**Adjusting biaxial strain in the (001) plane to reach a target mean nearest-neighbour distance for CdS (zinc blende)**

Question: at which biaxial strain in the (001) plane does the mean nearest-neighbour distance of CdS (zinc blende) reach 2.5370 Å, within 0.0010 Å? Answered with PET-OMAD-S calculations in UPET. Calculations can be done at 0, +1.5, +3 and +4.5 % only.

At 0 % the calculation gives 2.5236 Å.

The last result is too low, and stretching a crystal usually moves its atoms apart. The next run therefore uses +3 % and gives 2.5371 Å.

This is within the tolerance, so the search ends.